Uniaxial stress of NiPdSiGe (Pmc2_1) as a function of strain along [100] under uniaxial stress

For NiPdSiGe (Pmc2_1), the question is which strain along [100] under uniaxial stress gives a uniaxial stress of 1.3 GPa within 0.2 GPa. Each run is an LDA calculation in VASP 6.6.1. The entries for this crystal cover -2.4, -1.2, +1.2 and +2.4 % and no other settings.

Starting at -2.4 %, the run gives -2.1 GPa.

So far the value is too low. It is known that more stretching needs more tensile stress. Accordingly -1.2 % is tried next and yields -1.4 GPa.

Drawing a straight line through the last two runs puts the target near +3.4 %. The closest available setting is +2.4 %, which gives 2.6 GPa.

A straight line through the last two runs reaches the target at about +1.2 %. The nearest available setting, +1.2 %, gives 1.4 GPa.

The setting +1.2 % meets the target, giving 1.4 GPa.